The biaxial strain in the (001) plane is varied for Na4TeO5 (P-1). The aim is a minimum direct gap of 2.13 eV, with a tolerance of 0.01 eV. VASP 6.6.1 computes each run with PBEsol. The available settings are 0, +1.2, +2.4 and +3.6 %. No others can be used.

First run: at 0 %, the value is 2.24 eV. An extreme setting was tried first. The value there is too high. Only one direction is left open. Setting +1.2 % is run next. It yields 2.18 eV. From the last two runs, a straight line gives about +2.2 %. We take +2.4 %, the nearest setting. It returns 2.13 eV. The run at +2.4 % gives 2.13 eV, which meets the target. In total, three runs were made.